The task is to find the biaxial strain in the (0001) plane that brings the mean nearest-neighbour distance of SiGe15 (P3m1) to 2.425 Å, within 0.003 Å, with PET-OMAD-S calculations in UPET. No settings other than -2.4, -1.2, 0, +1.2 and +2.4 % were accessible to the calculations.

The first run, at 0 %, gives 2.443 Å. The result is too high, and because stretching a crystal usually moves its atoms apart, the search moves to -1.2 %, where the value is 2.426 Å. This lies within the tolerance, and the search ends after two runs.